Which of the crystals of two elements has the wanted transverse speed of sound

One candidate at a time, PBEsol calculations in the unnamed code give the transverse speed of sound of 10 crystals of two elements, until one reaches 2.1 km/s within 0.1 km/s. Previous calculations supply the following values of volume per atom:

```
candidate	volume per atom (Å³)
AlI (NiAs type)	31.9
GeC (P3m1)	11.9
ZnSe (wurtzite)	22.4
Si5Sn3 (Pmm2)	24.9
NbRh3 (Cu3Au type)	14.2
HgSe (wurtzite)	28.9
TiNi3 (Cu3Au type)	11.3
ThGa (Cmcm)	24.7
Na3P (ReO3 type)	40.7
Al2Mo (P6/mmm)	14.9
```

Among crystals of two elements, a larger volume per atom has mostly gone with a lower transverse speed of sound in earlier results, and the search uses this. First comes NbRh3, whose transverse speed of sound is 3.7 km/s. This is too high, so a crystal with a larger volume per atom is next: HgSe, with 28.9 Å³. It gives 1.3 km/s. Based on a straight line through the last two values, the target lies at a volume per atom of approximately 24.0 Å³. The closest candidate not yet calculated is ThGa, at 24.7 Å³, and its result is 2.1 km/s. That settles the search: this crystal is the one wanted.